We searched for the pressure that brings the volume per atom of Al (fcc) to 15.47 Å³ within 0.04 Å³, using r2SCAN in GPAW 26.7.0. Runs are available only at 0, 1.5, 3, 4.5 and 6 GPa.

The run at 0 GPa comes first and gives 15.94 Å³. The current value is too high. Pressure lowers the volume per atom, so 3 GPa is the next choice, and it gives 15.46 Å³. The result is within tolerance, which ends the search after two runs. An interpolated setting of about 2.94 GPa would give exactly 15.47 Å³.